Finding the biaxial strain in the (001) plane at which ErNi4Ag (F-43m) reaches a chosen mean nearest-neighbour distance

The aim here is to find the biaxial strain in the (001) plane at which the mean nearest-neighbour distance of ErNi4Ag (F-43m) reaches 2.543 Å, within 0.002 Å. This is done with calculations using PBEsol in VASP 6.6.1. Calculations can only be carried out at the following settings: -1.5, -1, -0.5 and 0 %.

The search starts at 0 %, where the result is 2.556 Å.

The current result is too high. From physics it is known that stretching a crystal usually moves its atoms apart. Following this, the next run used -1 % and gave 2.531 Å.

From the last two runs, a straight line would reach the target near -0.52 %. Since the nearest available setting is -0.5 %, the next run uses it and gives 2.544 Å.

With this value inside the tolerance, the search is finished.